The question was which of these 12 crystals of space group Pm reaches a volume per atom of 21.3 Å³, give or take 0.4 Å³. I worked through them one by one with LDA in SIESTA 5.4.2.

The table below gives the mean atomic mass of each candidate, known before the search.

```
candidate       mean atomic mass (u)
Ni2Ir2SiGe3                       93
Al5Ga2InTe3Se5                    73
Co2Ni2Si3Ge                       49
TaPtAs2Br2                       114
MgZn2GaInO6                       40
Zr3HfSi4                          71
Ni2PdPtSi4                        66
Ni3IrSi4                          60
Zn4SeS3                           55
HfPtSe3S                         107
Mo4TeSe4S3                        77
Zn4TeSeS2                         67
```

Earlier results for crystals of space group Pm show that those with a higher mean atomic mass mostly have a larger volume per atom, so I used that to guide my choice.

I began with Ni2Ir2SiGe3 and found a volume per atom of 14.0 Å³.

As the last result was too low, the search moved to a higher mean atomic mass and took TaPtAs2Br2 (114 u), giving 21.5 Å³.

That makes this the crystal I was after, matching 21.3 Å³ closely enough.